For SnSeS (single layer), the question was at which biaxial strain in its plane its band gap would equal 0.747 eV, within 0.010 eV. It was answered with PBEsol calculations run in VASP 6.6.1. The settings open to the runs were limited to -2, -1, 0, +1 and +2 %.

The search began at 0 %, which gave 0.899 eV. Since the result was too high and a single run did not show the direction, +1 % was tried next. The value there was 0.966 eV. From the last two runs, a linear estimate placed the target near -2.3 %. The closest setting that could be used was -2 %, where the value was 0.753 eV. That value was close enough to 0.747 eV, and the search stopped there, having taken three runs.